The density of Ni3Pd (Fm-3m) should reach 10.287 g/cm³, within 0.030 g/cm³. The pressure needed for this is found from MEAM calculations in LAMMPS. Calculations are available only at the following settings: 0, 3, 6 and 12 GPa.

The first run, at 3 GPa, gives 9.880 g/cm³. The value so far is too low. Since pressure raises the density, the next run uses 12 GPa, which gives 10.303 g/cm³. The target of 10.287 g/cm³ is thus met within the tolerance, and the search stops here.